Si (I4/mmm): setting the lattice parameter a by means of share of Si replaced by Ge

The share of Si replaced by Ge is varied until the lattice parameter a of Si (I4/mmm) equals 6.712 Å to within 0.010 Å. Each run is a calculation with Tersoff in LAMMPS. The set of admissible settings is restricted to 0, 37.5, 62.5, 87.5 and 100 %.

At 0 %, the starting point, the calculation returns 6.620 Å. At the extreme setting used first, the computed value is too low. The remaining settings lie on a single side, and 62.5 % is taken next. It gives 6.783 Å. A straight line through the last two runs reaches the target at about 35 %. The nearest available setting is 37.5 %, which gives 6.715 Å. The deviation from 6.712 Å is within the tolerance. The search is therefore complete after three runs.